We look for the biaxial strain in the (0001) plane at which WMoN2 (P-3m1) has a Fermi velocity of 7.298 ×10⁵ m/s. A deviation of up to 0.020 ×10⁵ m/s is accepted. Each run is a PBEsol calculation with VASP. Runs are only possible at 0, +1.2, +2.4 and +3.6 %.

At 0 %, the first calculation gives 7.391 ×10⁵ m/s. Run one sat at the edge of the available settings. The value it gave was too high. So the search can only move one way from here. Next up is +2.4 %, which gives 7.152 ×10⁵ m/s. A straight line through the last two runs reaches the target at about +0.9 %. The nearest available setting is +1.2 %, which gives 7.303 ×10⁵ m/s. This matches 7.298 ×10⁵ m/s within the tolerance. No further runs are needed.